## Finding the pressure that gives Zn2TeSe (P3m1) a set band gap

The question is which pressure brings the band gap of Zn2TeSe (P3m1) to 0.59 eV, within 0.01 eV. Each run uses PBEsol in VASP. Available settings for runs: 0, 2, 4, 6 and 8 GPa, and none in between.

Starting at 8 GPa gives 0.66 eV. The first run used the extreme setting and gave a value that is too high, so only settings on one side remain. The next is 4 GPa, which gives 0.58 eV. The result lies within tolerance, and the search is complete after two runs. Interpolation between the runs gives about 4.50 GPa for exactly 0.59 eV.